**Looking among crystals of space group P4/mmm that contain molybdenum for a set elastic constant C13**

One at a time, 12 crystals of space group P4/mmm that contain molybdenum are calculated with r2SCAN in the unnamed plane-wave code until one has an elastic constant C13 of 135.64 GPa, within 4.00 GPa.

Earlier calculations give the formation energy of each candidate, as listed below.

| candidate | formation energy (eV/atom) |
|---|---|
| Cu2RuMo | 0.289 |
| Ti3Cu2Mo | -0.093 |
| TaW2Mo | -0.080 |
| PtWMo2 | -0.048 |
| Al5RhMo2 | -0.274 |
| WMoSi2Ge2 | -0.171 |
| AlCo2Mo | -0.195 |
| Nb2RuMo | -0.272 |
| Al2RhMo | -0.543 |
| Nb5WMo4 | -0.115 |
| Al5AgWMo | -0.100 |
| AgMo3 | 0.471 |

Earlier results for crystals of space group P4/mmm that contain molybdenum show that those with a higher formation energy mostly have a higher elastic constant C13. This guides the choice here, though the rule is drawn from crystals of space group P4/mmm that contain molybdenum only.

First candidate: PtWMo2. It gives 247.99 GPa. Above the target, so the search moves to a lower formation energy. Al2RhMo, with -0.543 eV/atom, gives 137.09 GPa. This crystal is the one sought. The search is complete after two runs.